Which of 12 point defects in crystals that contain iridium has a substitution energy of -3.3 eV, within 0.1 eV? This was determined by calculating the substitution energy of one candidate at a time in VASP 6.6.1 with PBEsol. Values of change in volume per atom known from earlier calculations are listed below for each candidate:

| candidate | crystal structure | defect | change in volume (%) |
|---|---|---|---|
| Al2CuIr | Cmme | Cd-doped, +1.2% biaxial strain in the (010) plane, cell of 32 atoms | 1.25 |
| LaIn5Ir | P4/mmm | Ag-doped, cell of 28 atoms | 1.35 |
| AlIr | CsCl type | Co-doped, cell of 32 atoms | -0.82 |
| HfIr3 | Cu3Au type | Zr-doped, cell of 32 atoms | 0.14 |
| Ti6AuIr | Pm-3 | Cd-doped, cell of 32 atoms | 0.77 |
| LaIrP | I4_1md | Se-doped, cell of 30 atoms | 0.81 |
| Co3IrSi3Ge | R3 | Cu-doped, cell of 32 atoms | -0.56 |
| PtIr | Pmmn | Co-doped, cell of 32 atoms | -0.84 |
| PtIr7 | Cmmm | Co-doped, cell of 32 atoms | -0.90 |
| Al5Rh4Ir | P4/m | Hg-doped, cell of 30 atoms | 1.91 |
| IrO2 | P4_2/mnm | Cr-doped, cell of 24 atoms | -1.34 |
| NiPtIr2Si4 | Pm | Au-doped, cell of 32 atoms | 0.60 |

For point defects in crystals that contain iridium, earlier results show that a larger change in volume per atom mostly goes with a higher substitution energy. This was used to guide the choice.

1. A first calculation for Co-doped PtIr7 yields -0.2 eV.
2. To bring the result down, Cr-doped IrO2 was tried, having a smaller change in volume per atom of -1.34 %. It gives -3.3 eV.

With the target of -3.3 eV matched within tolerance, the search ends at this crystal after two runs.